For Si3Ge2SnC2 (Pmm2), the biaxial strain in the (100) plane is varied until the mean nearest-neighbour distance comes to 2.059 Å within 0.002 Å, with each run calculated by PBEsol in VASP. For now, the runs are limited to the settings -2.4, -1.2, 0, +1.2 and +2.4 %.

A first run at 0 % comes out at 2.074 Å. Our value at this stage is too high, and stretching a crystal usually moves its atoms apart. The next setting is therefore −2.4 %, with a result of 2.058 Å. With this result inside the tolerance, no further runs are needed.